This search runs through 11 crystals that contain fluorine one at a time, calculating the maximum zone-centre phonon frequency without LO shift with PBE in Quantum ESPRESSO 7.5, until one gives 847.0 cm⁻¹ within 20.0 cm⁻¹.

Each candidate has a mean nearest-neighbour distance from earlier calculations. These are listed below.

<table>
<tr><th>candidate</th><th>mean nearest-neighbour distance (Å)</th></tr>
<tr><td>CaClF (P4/nmm)</td><td>2.57</td></tr>
<tr><td>KZnF3 (cubic perovskite)</td><td>2.23</td></tr>
<tr><td>LiTl2FeF6 (P-3m1)</td><td>2.19</td></tr>
<tr><td>Rb2TeF6 (Fm-3m)</td><td>2.37</td></tr>
<tr><td>LiGaF4 (P-43m)</td><td>1.82</td></tr>
<tr><td>TiInF4 (P-43m)</td><td>2.00</td></tr>
<tr><td>CsBe2BO3F2 (R32)</td><td>1.64</td></tr>
<tr><td>CdF2 (fluorite)</td><td>2.38</td></tr>
<tr><td>HgF2 (fluorite)</td><td>2.45</td></tr>
<tr><td>Ba3CdF8 (Pm-3m)</td><td>2.53</td></tr>
<tr><td>RbTlF4 (P4/mbm)</td><td>2.35</td></tr>
</table>

Previous results on crystals that contain fluorine indicate that the maximum zone-centre phonon frequency without LO shift is mostly lower when the mean nearest-neighbour distance is larger. This trend directs the search.

For HgF2, the first candidate, the maximum zone-centre phonon frequency without LO shift is 216.8 cm⁻¹. Too low. A crystal with a smaller mean nearest-neighbour distance is chosen, CsBe2BO3F2 (1.64 Å), and gives 1257.5 cm⁻¹. Linear estimate from the last two results: a mean nearest-neighbour distance of about 1.96 Å. The closest remaining candidate is TiInF4, at 2.00 Å. Result: 525.4 cm⁻¹. Fitting a straight line to the last two points places the target near a mean nearest-neighbour distance of 1.84 Å. LiGaF4, with 1.82 Å, is nearest among those left and yields 597.6 cm⁻¹. After four runs, the search stops without a result. The target was 847.0 cm⁻¹. The results and the search rule place the mean nearest-neighbour distance of the wanted crystal between 1.64 Å and 1.82 Å, and none of the remaining candidates has a mean nearest-neighbour distance in this interval. The nearest value came from LiGaF4, at 597.6 cm⁻¹.